### Search over pressure for a given lattice parameter a of Li2WSnO6 (P4/m)

This section determines, by PET-OMAD-S calculations in UPET, the pressure that brings the lattice parameter a of Li2WSnO6 (P4/m) to 5.255 Å with a tolerance of 0.006 Å. The available runs are restricted to 0, 2.5, 5 and 10 GPa.

Starting at 0 GPa yields 5.377 Å. The value so far is too high. Since pressure usually shortens the lattice parameters, the next setting lies on the side this indicates, and 2.5 GPa gives 5.342 Å. On a linear estimate from the two most recent runs, the target lies near 8.7 GPa. A run at 10 GPa, the nearest available setting, gives 5.253 Å. The result is within tolerance, which concludes the search.

A summary of the runs, in the order in which they were undertaken, is given in the following table.

| pressure (GPa) | a (Å) |
|---|---|
| 0 | 5.377 |
| 2.5 | 5.342 |
| 10 | 5.253 |